Setting the volume per atom of Hf3SnO8 (P-43m) by means of pressure

The volume per atom of Hf3SnO8 (P-43m) depends on the pressure. The aim is a value of 11.16 Å³, within 0.02 Å³. The runs use SevenNet-l3i5 in SevenNet 0.13.0. Calculations are available only at 0, 2.5, 5 and 10 GPa.

A first calculation at 0 GPa yields 11.29 Å³. A result that is too high calls for a change of setting. The change is chosen because pressure lowers the volume per atom. 5 GPa is taken next. It yields 11.05 Å³. The straight line through the last two points gives 2.7 GPa. The nearest possible setting is 2.5 GPa. There the value is 11.17 Å³. This value is close enough to the target. The search is complete.

The following table repeats the runs from the text. Their order matches the order in which they were made.

| pressure (GPa) | volume per atom (Å³) |
|---|---|
| 0 | 11.29 |
| 5 | 11.05 |
| 2.5 | 11.17 |